To find the isotropic strain at which BiSb (CsCl type) has a volume per atom of 30.05 Å³ (within 0.20 Å³), I ran PBE calculations in the unnamed plane-wave code. We can run the calculations at -5, 0, +1.3 and +1.7 % and at no other setting.

Starting at 0 %, the result is 29.53 Å³. So far the value is too low. The next setting follows from the fact that a stretched lattice has more volume per atom, which points to +1.7 %. Its result is 31.06 Å³. The target lies between the results at 0 % and +1.7 %, so the next run is at +1.3 %, between the two. It gives 30.70 Å³. No available setting hits 30.05 Å³ within the tolerance. The target falls between 0 % and +1.3 %, and of these 0 % comes closest with 29.53 Å³. Linear interpolation between them puts the target at roughly +0.58 %.